### On the share of As replaced by P required for a prescribed effective electron mass of Al2SbAs (P-4m2)

For Al2SbAs (P-4m2), the share of As replaced by P is sought at which the effective electron mass comes to 0.183 mₑ, with a tolerance of 0.005 mₑ. The runs are PBEsol calculations performed in VASP 6.6.1. The set of settings at which runs are possible is limited to 0, 25, 50, 75 and 100 %.

The initial run is made at 100 % and yields 0.225 mₑ.

The search began at an extreme of the available settings. The value obtained there was too high, which leaves only settings on one side. Of these, 75 % is taken next and gives 0.181 mₑ.

With this result inside the tolerance, the search ends.